Using MACE-MPA-0 in MACE, we look for the biaxial strain in the (001) plane that brings the density of Ga3Sb2As (Imm2) to 5.198 g/cm³, with a tolerance of 0.005 g/cm³. The available settings are limited to 0, +0.8, +1.6 and +2.4 %.

Our first try is at 0 %, which gives 5.269 g/cm³.

Our current value is too high, and stretching a crystal usually lowers its density. The search therefore moves to +1.6 %, which gives 5.195 g/cm³.

This lies within the tolerance around the target of 5.198 g/cm³, and the search stops after two runs.